Calculations with PBE, done in VASP, are used to find the biaxial strain in the (100) plane at which the volume per atom of CdSO4 (Pmn2_1) comes to 13.047 Å³, within a tolerance of 0.020 Å³. For reference, the available settings are 0, +1, +2 and +3 %, and no others.

We begin at +3 %, which gives 13.521 Å³. A value that is too high calls for a change of setting, and stretching a crystal usually gives it more volume. The next choice is +1 %, with a result of 13.196 Å³. A linear estimate based on the two most recent runs points to about +0.1 %. Running at the nearest setting, 0 %, gives 13.034 Å³. This lies within the tolerance, so the search ends after three runs.